### A crystal with the target band gap among crystals of space group Cm

This section describes how I searched 11 crystals of space group Cm for a band gap of 1.14 eV (within 0.07 eV), computing the band gap for each candidate in turn with PBE+D3(BJ) in GPAW 26.7.0. Before these calculations, I relaxed all structures with PBE.

The mean atomic mass of each candidate is already known and is listed in the following table.

| candidate | mean atomic mass (u) |
|---|---|
| AlB7N8 | 13.42 |
| AlGa7As5P3 | 61.41 |
| In8SbP7 | 78.57 |
| AlInSbP | 73.63 |
| AlGa3Se6 | 71.00 |
| AlGa2InO6 | 37.72 |
| AlGa5Sb6 | 92.18 |
| MgCdTeS | 74.09 |
| Ga2In3As2P3 | 72.67 |
| Al2GaIn2P5 | 50.82 |
| Ga5Sb2As2P | 77.30 |

Among crystals of space group Cm, a higher mean atomic mass has mostly gone with a smaller band gap in earlier results, and I chose candidates accordingly. The first candidate is Ga2In3As2P3, whose band gap comes out as 0.24 eV. The value is below the target. Moving to a lower mean atomic mass, I calculated Al2GaIn2P5, whose mean atomic mass is 50.82 u, and found 1.47 eV. Linearly, the last two results suggest a mean atomic mass of roughly 56.68 u. The nearest remaining candidate, AlGa7As5P3 (61.41 u), gives 0.80 eV. The closest value I obtained was 1.47 eV, for Al2GaIn2P5. Taken together with the rule used to guide the search, the results so far place the mean atomic mass of the wanted crystal between 50.82 u and 61.41 u. Because none of the remaining untried candidates lies in that window, the search ends here without a match.